Using SevenNet-l3i5 in SevenNet 0.13.0, we calculate the shear modulus of 9 crystals of space group Cm one at a time until one lies within 1.0 GPa of 19.7 GPa.

Known values of the volume per atom from earlier calculations are given for all candidates in the table below.

| candidate | volume per atom (Å³) |
|---|---|
| In5SbAs4 | 30.93 |
| LuAlGa2O6 | 11.79 |
| Hf2Sn2SeS7 | 24.45 |
| Zn3CdO4 | 13.48 |
| Zn2GaIn3O8 | 12.85 |
| GaIn5Sb4AsP | 32.39 |
| La2ScAlO6 | 15.51 |
| InPtRuSb | 19.65 |
| AlGa2In2As4P | 25.26 |

Earlier results for crystals of space group Cm suggest a rule. Those with a larger volume per atom mostly show a lower shear modulus, and this steers the choice.

1. We start with InPtRuSb and obtain a shear modulus of 25.2 GPa.
2. Since the value is above the target, the next choice is Hf2Sn2SeS7, whose volume per atom is larger at 24.45 Å³. The result is 19.7 GPa.

The result matches the target of 19.7 GPa, so this is the crystal sought. The search ends after two runs.